The question is at which biaxial strain in the (001) plane the effective electron mass of Ca2TiSiO6 (Fm-3m) reaches 1.24 mₑ, within 0.01 mₑ. I answer it with r2SCAN calculations in VASP. I can run the calculations only at the following settings: 0, +1.5, +3 and +4.5 %.

At 0 %, the first calculation yields 1.10 mₑ. Because the starting setting was already at the edge of the range and its result was too low, the search can only move in one direction. I take +1.5 % and obtain 1.15 mₑ.

Drawing a straight line through the last two runs puts the target at roughly +4.2 %. I take +4.5 %, the nearest available, and get 1.24 mₑ. The run at +4.5 %, with 1.24 mₑ, meets the target of 1.24 mₑ. The search is finished after three runs.